The aim is to find the biaxial strain in the (001) plane at which MnIr (P4/mmm) has a maximum atomic spin moment of 1.388 μB, to within 0.030 μB. Calculations were performed with LDA using FLEUR. Prior to these calculations, all structures had been relaxed using PBEsol. Results exist for the settings -2.4, -1.2, 0, +1.2 and +2.4 % only. Intermediate settings were not computed.

The run at 0 %, the first of the series, gives 1.629 μB. This is above the target. Since one run does not show which direction to take, a second run is made at +2.4 %, giving 1.933 μB. A straight line through the last two runs reaches the target at about -1.9 %. The nearest available setting is -2.4 %, which gives 1.330 μB. As -2.4 % and 0 % give values on either side of the target, the next run is at -1.2 %, with a result of 1.481 μB. The closest result, 1.330 μB, was obtained with -2.4 %, but it is not within the tolerance. Neither is the result of the neighbouring setting. The two settings, -2.4 % and -1.2 %, give values on either side of 1.388 μB, and a linear estimate places the target at approximately -1.9 %.